### Which pressure puts the elastic constant C12 of ZnPt (P4/mmm) where we want it

To find the pressure that brings the elastic constant C12 of ZnPt (P4/mmm) to 119.6 GPa (within 2.0 GPa), I ran a series of PBEsol calculations with VASP 6.6.1. You can't pick an arbitrary value here. Runs are possible only at 0, 2.5, 5 and 7.5 GPa.

At 7.5 GPa the result is 140.8 GPa. Too high on the first try, and that try was already at one end of the range. So the remaining candidates all lie on one side, and the next run uses 2.5 GPa, giving 123.0 GPa. The last step helped but fell short, so the next run goes further, to 0 GPa. The result is 114.0 GPa. No setting hits the target. The neighbouring settings 0 GPa and 2.5 GPa give results on either side of 119.6 GPa, but neither is within the tolerance. The closer one is 2.5 GPa, with 123.0 GPa. A straight line between the two results reaches 119.6 GPa at about 1.6 GPa.

All of the runs discussed so far, in the sequence they were performed:

```
pressure (GPa)	C12 (GPa)
7.5	140.8
2.5	123.0
0	114.0
```